### Target lattice parameter b of Al3Ga2InAs6 (Cm) and the corresponding share of As replaced by P

We require the share of As replaced by P that brings the lattice parameter b of Al3Ga2InAs6 (Cm) to 3.9943 Å (tolerance 0.0020 Å). Runs were made with tblite 0.8.0 at the GFN1-xTB level. Runs are limited to 0, 16.7, 66.7 and 83.3 %, and no intermediate settings are available.

Starting at 83.3 %, the value obtained is 3.9859 Å.

Because the first setting was at the edge of the range and its value was too low, the remaining settings all lie in one direction. 16.7 % follows and returns 4.0169 Å.

A straight line through the last two runs suggests 65 %. The nearest setting that can be used is 66.7 %, giving 3.9933 Å.

This is within tolerance of the target, so the search ends after three runs.